Goal: find the biaxial strain in the (100) plane at which the strain normal to the plane of NaCdSb (Pnma) reaches -1.81 %, within 0.20 %. We run PBEsol calculations in the unnamed plane-wave code. The only settings we can calculate are -2.4, -1.2, +1.2 and +2.4 %.

Starting point -2.4 %. Result: 1.78 %. So far the value is too high, and a crystal that is stretched in a plane usually gets thinner across it. This points to -1.2 % as the next setting. It gives 0.88 %.

From the last two runs a straight line gives roughly +2.4 %. We take +2.4 % as the nearest setting. Result: -1.84 %. The result falls within the tolerance, and the search ends.